A screen of crystals of space group Cmmm by band gap

The target is a band gap of 0.691 eV, within 0.090 eV. There are 8 crystals of space group Cmmm to choose from. Candidates are calculated one by one, using PBE+D3(BJ) in VASP. The structures came from an earlier relaxation. That relaxation used PBEsol.

The table below shows the known mean atomic mass of each candidate.

| candidate | mean atomic mass (u) |
|---|---|
| La3Ge7 | 93 |
| Ag6ICl5 | 79 |
| MgZnO2 | 30 |
| SnSiO4 | 35 |
| La3Sn7 | 125 |
| K6ICl5 | 45 |
| La3Si7 | 61 |
| La3Pb7 | 187 |

Among crystals of space group Cmmm, a higher mean atomic mass mostly goes with a smaller band gap. Earlier results show this. We use it to pick the next candidate. The first candidate is La3Ge7. Its band gap comes out at 0.000 eV. The value is too low. The next crystal, Ag6ICl5, has a lower mean atomic mass: 79 u. It gives 0.674 eV. This crystal meets the target of 0.691 eV. The search is complete.